The question is which of 10 crystals of space group Imma has a density of 2.870 g/cm³, to within 0.080 g/cm³. Candidates are calculated one after the other with PBE in GPAW. The candidates and their known mean atomic masses are listed below.

```json
[
  {"candidate": "TiSnTe4", "mean atomic mass (u)": 112.8},
  {"candidate": "Zr3TiN2", "mean atomic mass (u)": 58.3},
  {"candidate": "LuAlSn", "mean atomic mass (u)": 106.9},
  {"candidate": "PdGeO2", "mean atomic mass (u)": 52.8},
  {"candidate": "AlCo", "mean atomic mass (u)": 43.0},
  {"candidate": "ZrVMn", "mean atomic mass (u)": 65.7},
  {"candidate": "ZrNbMn", "mean atomic mass (u)": 79.7},
  {"candidate": "YFeCu", "mean atomic mass (u)": 69.4},
  {"candidate": "RbNa3F4", "mean atomic mass (u)": 28.8},
  {"candidate": "ZrTaMn", "mean atomic mass (u)": 109.0}
]
```

Earlier work on crystals of space group Imma links the mean atomic mass to the density. Where the mean atomic mass is higher, the density is mostly higher as well. This guides the selection. ZrVMn is calculated first. The result is 7.070 g/cm³. The target lies below this value. The next crystal should have a lower mean atomic mass, and RbNa3F4, at 28.8 u, is chosen. Its result is 2.834 g/cm³. With 2.834 g/cm³, RbNa3F4 meets the target. The search ended after two runs.